Which share of Ba replaced by Ca gives Ba6NaLiN2 (P-6m2) a formation energy of −0.46 eV/atom? We accept results within 0.01 eV/atom. The calculations use Quantum ESPRESSO with PBEsol. We can only run the calculation at 0, 16.7, 66.7, 83.3 and 100 %. No other settings are available.

We begin with 16.7 % and obtain −0.35 eV/atom. The value is too high. We do not yet know the direction, so a second run is made at 66.7 %. The result is −0.43 eV/atom.

A linear estimate puts the target at about 85 %. We choose the nearest setting, 83.3 %. The run gives −0.46 eV/atom. The result lies within the tolerance of the target value. We stop.

Each run is shown below, in the order in which it was made.

```
share replaced (%),formation energy (eV/atom)
16.7,-0.35
66.7,-0.43
83.3,-0.46
```